The task is set for LuCoRh (Imma). At which biaxial strain in the (001) plane does its in-plane stress come to 5.2 GPa, within 0.6 GPa? Calculations with PBEsol in the unnamed plane-wave code are used to answer this. The runs are limited to -3, -1.5, +1.5 and +3 %.

At -1.5 %, a first value of -3.6 GPa is obtained. The present value is too low. The side to search is set by a known relation: more stretching needs more tensile stress. Accordingly +1.5 % is used. It yields 3.0 GPa. A straight line through the last two runs reaches the target at about +2.5 %. The nearest available setting is +3 %. It gives 4.8 GPa. This is within the tolerance, and the search ends.

For reference, the runs are tabulated below in the sequence in which they were performed.

```
strain (%)  in-plane stress (GPa)
-1.5                         -3.6
1.5                           3.0
3                             4.8
```